Looking among crystals that contain tantalum for a set density of states near the Fermi level

One at a time, 17 crystals that contain tantalum are calculated with LDA in SIESTA until one has a density of states near the Fermi level of 0.663 states/eV per atom, within 0.040 states/eV per atom. Relaxation of the structures was done first, with r2SCAN. Each candidate's mean atomic mass is known beforehand. The values are as follows.

| candidate | mean atomic mass (u) |
|---|---|
| Ba2TaFeO6 (P4/mmm) | 60.7 |
| TiTaAl2C4 (C2/m) | 41.4 |
| TaNbRu6 (P4/mmm) | 110.0 |
| TiTaAlW (P4mm) | 109.9 |
| Ta2P3 (P-6m2) | 91.0 |
| Ta2NbRu3 (P4/mmm) | 126.3 |
| Ta3Mo3C2N (P3) | 96.5 |
| TiTaAl5W (P4/mmm) | 68.4 |
| HfTa3C4 (C2/m) | 96.2 |
| TaMo2CN2 (P3m1) | 68.8 |
| TiTa2Si6 (C222) | 64.3 |
| ScTaCd2O6 (P4/mmm) | 54.7 |
| TaW2CN2 (P3m1) | 98.1 |
| Ti2TaW3 (P3m1) | 138.0 |
| Ta2VN3 (Amm2) | 75.8 |
| TiTaNbRu3 (Amm2) | 104.2 |
| Ta2NbPN2 (Pm) | 85.6 |

Earlier results suggest a rule for crystals that contain tantalum. Those with a higher mean atomic mass mostly show a higher density of states near the Fermi level, and the next candidate is picked accordingly.

Starting with TiTa2Si6, the result is 0.244 states/eV per atom. That is too low, so next comes a crystal with a higher mean atomic mass: TaW2CN2, at 98.1 u. It gives 0.329 states/eV per atom. Too low. The next candidate should have a higher mean atomic mass, so Ta2NbRu3 (126.3 u) is tried. It gives 0.702 states/eV per atom. This is the crystal in question, and the search ends.